# Strain normal to the plane of Sn (I4_1/amd) as a function of biaxial strain in the (001) plane

Which biaxial strain in the (001) plane gives Sn (I4_1/amd) a strain normal to the plane of 1.41 %, within 0.20 %? Runs with PBE in VASP 6.6.1 settle it. Runs are possible only at the following settings: -3, -1.5, +1.5 and +3 %.

Starting at -3 % gives 2.06 %.

The current value is too high. It is known that a crystal that is stretched in a plane usually gets thinner across it. This points to +1.5 %, and the run there gives -1.07 %.

A straight line through the last two runs reaches the target at about -2.1 %. The nearest available setting is -1.5 %, which gives 1.06 %.

The search ends without a match. The target of 1.41 % falls between the results for -3 % and -1.5 %, which are adjacent settings, and both miss the tolerance. -1.5 % comes closest at 1.06 %. Linear interpolation puts the target near -2.0 %.

The runs, in the order in which they were carried out, are as follows.

<table>
<tr><th>strain (%)</th><th>normal strain (%)</th></tr>
<tr><td>-3</td><td>2.06</td></tr>
<tr><td>1.5</td><td>-1.07</td></tr>
<tr><td>-1.5</td><td>1.06</td></tr>
</table>